I have 13 films that contain boron to choose from and want one with an electron affinity of 3.4 eV, within 0.1 eV. The electron affinity is calculated with PBE in Quantum ESPRESSO, candidate by candidate.

The following table lists the band gap for every candidate, as known from earlier calculations.

| candidate | crystal structure | film | band gap (eV) |
|---|---|---|---|
| AlBN2(11-20) | R3m | 7.2 Å | 1.808 |
| AlB2P3(11-20) | P3m1 | 3.4 Å | 1.517 |
| Sc3Al2BN6(11-20) | – | 9 Å, B at the surface | 0.822 |
| B2SbAs(11-20) | R3m | 3.6 Å | 1.080 |
| B4PN3(010) | Cm | 6.8 Å | 1.211 |
| Al3B2As3P2(11-20) | R3m | 7.5 Å | 0.819 |
| LiBC5(010) | Amm2 | 11.5 Å | 0.281 |
| B2PN(11-20) | R3m | 5.8 Å | 1.180 |
| AlGaB2N4(11-20) | P3m1 | 4.3 Å | 1.562 |
| B2AsN(010) | Cm | 7.0 Å | 0.520 |
| CsBSe3(001) | P2_1/c | 6.1 Å | 1.530 |
| Ca3BN3(110) | P4/mmm | 7.6 Å | 0.873 |
| BSb(110) | – | 8 Å, Sb at the surface | 0.249 |

Among films that contain boron, a larger band gap mostly goes with a smaller electron affinity, as earlier results show. This tells me which candidate to try. The first candidate is B4PN3(010). Its electron affinity comes out as 4.5 eV. The result lies above the target. Next I take AlBN2(11-20), with a larger band gap of 1.808 eV, and obtain 3.0 eV. Fitting a straight line through the two latest results, I estimate a band gap of about 1.649 eV. No remaining crystal is closer than AlGaB2N4(11-20), with 1.562 eV, which gives 3.4 eV. This is the crystal I was looking for, so the search ends here.